Locating the pressure that gives CaCO3 (R-3c) a chosen mean nearest-neighbour distance

For CaCO3 (R-3c), the question is which pressure gives a mean nearest-neighbour distance of 1.4882 Å, to within 0.0020 Å. It is answered with r2SCAN calculations in VASP 6.6.1. The available settings are limited to 0, 5, 10 and 20 GPa.

The search starts at 10 GPa, which gives 1.4819 Å. So far the value is too low. It is known that pressure usually brings the atoms closer together. Accordingly, 0 GPa is tried next and gives 1.5057 Å. The target lies between the results at 0 GPa and 10 GPa, so the next run is at 5 GPa, between them. It gives 1.4925 Å. Neither 5 GPa nor 10 GPa, adjacent among the available settings, lands within the tolerance of the target value, though 1.4882 Å lies between their results. Closest: 5 GPa, giving 1.4925 Å. Interpolating linearly gives roughly 7.0 GPa.